# The maximum atomic spin moment of crystals of three elements: a targeted screening

Which of 12 crystals of three elements has a maximum atomic spin moment of 0.438 μB, within 0.100 μB? We calculate the maximum atomic spin moment one candidate at a time with PBE+D2 in Quantum ESPRESSO 7.5. The crystal structures used here had been relaxed beforehand with a different method, PBEsol.

Values of the density of states near the Fermi level from earlier calculations are available for all candidates and appear in the table that follows.

```
candidate  structure  DOS within 0.2 eV of the Fermi level (states/eV per atom)
AlFe3C         Pm-3m                                                      0.907
Co8SiN         P-42m                                                      0.991
GaFe3C         Pm-3m                                                      0.832
FeCoNi2         R-3m                                                      1.004
MnPd2Sb      Heusler                                                      0.421
CaMn2S3        P-3m1                                                      0.304
CoNi2Cu          R3m                                                      1.000
ZnFe3C         Pm-3m                                                      0.692
Ni2CuRu          R3m                                                      1.276
Sr2RhO4       I4/mmm                                                      0.507
LiMnPd2      Heusler                                                      0.284
MgMnSb2       P4/nmm                                                      0.522
```

For crystals of three elements, earlier results indicate that the maximum atomic spin moment is mostly smaller where the density of states near the Fermi level is higher, and the search made use of this. The first candidate is CaMn2S3, whose maximum atomic spin moment comes out as 4.216 μB. This is too high, so a crystal with a higher density of states near the Fermi level comes next: Ni2CuRu, whose density of states near the Fermi level is 1.276 states/eV per atom. It gives 0.385 μB. This is the crystal that was sought, and the search ends here.